Choosing the pressure to tune the mean nearest-neighbour distance of ZnPbTe2 (I4/mcm)

Question: which pressure gives ZnPbTe2 (I4/mcm) a mean nearest-neighbour distance of 2.7920 Å, to within 0.0040 Å? Runs with the unnamed code at the r2SCAN+SOC level settle it. The calculations are limited to 0, 2, 4 and 8 GPa.

At 0 GPa, the starting value is 2.8816 Å. With the value too high and given that pressure usually brings the atoms closer together, the search continues at 4 GPa: 2.8304 Å. A straight line through the last two runs reaches the target near 7.0 GPa. The nearest available setting, 8 GPa, gives 2.7918 Å. That is within tolerance, so no further run is needed. The search took three runs.